This search asks at which biaxial strain in the (001) plane MgHfZn4 (Pmma) reaches a mean nearest-neighbour distance of 2.6776 Å, within 0.0010 Å. UPET with PET-MAD-S 1.6 supplies the values. Only the settings -0.75, 0, +0.75 and +1.5 % are available for a run, and the search stays within them.

We start at -0.75 % and obtain 2.6680 Å. So far the value is too low. We know that stretching a crystal usually moves its atoms apart. This points to +0.75 % as the next setting, and it yields 2.6862 Å. A linear estimate gives about +0.04 %. Since 0 % is the nearest available setting, we run it and get 2.6771 Å. That is close enough to the target of 2.6776 Å, and the search ends here.